The task: among 15 crystals of four elements, find one with a formation energy of -0.752 eV/atom, give or take 0.090 eV/atom. Each candidate is calculated separately with r2SCAN, using the unnamed code.

For each candidate, the volume per atom is known from earlier calculations and is shown in the table.

| candidate | structure | volume per atom (Å³) |
|---|---|---|
| ScAlSb2O6 | R3m | 13.03 |
| Hf2NbMoN4 | I-4m2 | 11.03 |
| Ti2MnFeO6 | R3 | 10.46 |
| TaWMoP3 | P-6m2 | 14.86 |
| Al4SiSnO10 | Amm2 | 10.06 |
| Sr2CaRuO6 | I4/m | 13.54 |
| CaHgBiF | P4/nmm | 23.17 |
| Zr3Sn3P5N3 | P-6 | 23.87 |
| Mg3SnTe2S2 | P4/mmm | 24.27 |
| Al8NiCuMo2 | P4/mmm | 17.30 |
| Cs2CoNiCl6 | P-3m1 | 27.00 |
| AlGa2In3N6 | Cm | 13.21 |
| Hf2GeSnO8 | Immm | 11.64 |
| Al2In2AsP3 | Amm2 | 23.57 |
| HfTiWC2 | R3m | 12.51 |

To choose the next candidate, we use a trend from earlier results for crystals of four elements: where the volume per atom is larger, the formation energy is mostly higher too.

1. We start with Hf2NbMoN4, which gives -1.279 eV/atom.
2. This is too low, so a crystal with a larger volume per atom is chosen next: TaWMoP3, with a volume per atom of 14.86 Å³. It gives -0.703 eV/atom.

This crystal meets the target, and we have found it after two runs.